The search covered 9 crystals that contain nitrogen, and the aim was a band gap of 0.79 eV, within 0.03 eV. The band gap was obtained for each candidate in turn with PBEsol in VASP.

The table below lists the mean nearest-neighbour distance of the candidates, taken from earlier calculations.

```
candidate,structure,mean nearest-neighbour distance (Å)
GaIn2N3,Cmc2_1,2.0181
Sc7GaN8,Pmm2,2.0624
TaN,I4_1md,2.2074
ZrHf2TiWN5,Imm2,2.1777
AlIn3Sb3N,R3m,2.3281
Zn2GeSnN4,Pc,1.9455
Zr3Mo2N5,R-3m,2.2123
Zr3TiN4,Cmmm,2.2153
Ga3B3AsN5,Cm,1.6425
```

The selection was guided by earlier results for crystals that contain nitrogen, in which the band gap was mostly smaller where the mean nearest-neighbour distance was larger. Starting with TaN, the calculation gave 0.54 eV. The value lay below the target. The next candidate therefore had a smaller mean nearest-neighbour distance: ZrHf2TiWN5, with 2.1777 Å, which gave 0.00 eV. Contrary to the rule of thumb, ZrHf2TiWN5 gave a value further from the target. The mean nearest-neighbour distance was thus not the only factor, and the search continued. Since the result was too low, the search moved to Zn2GeSnN4, a crystal with a smaller mean nearest-neighbour distance of 1.9455 Å. Its value was 0.78 eV. This crystal was therefore the one sought, and the search ended after three runs.